What we want is the pressure at which MoP (WC type) has a Poisson's ratio of 0.251, give or take 0.001. To find it, we run PBEsol calculations in VASP. Our options for the calculation are 0, 2, 4, 6 and 8 GPa. Any answer has to be one of these.

Starting with 0 GPa, the result is 0.246. Because the first run used an extreme setting and undershot, every remaining candidate lies on the same side. Next up is 2 GPa, and it comes out at 0.249.

Drawing a straight line through these two points, the target falls at roughly 3.3 GPa. We go to 4 GPa, the closest setting we can use, and get 0.251. That is within the tolerance, so we stop.

To keep track, the table below lists every run in the order we made them.

| pressure (GPa) | Poisson's ratio |
|---|---|
| 0 | 0.246 |
| 2 | 0.249 |
| 4 | 0.251 |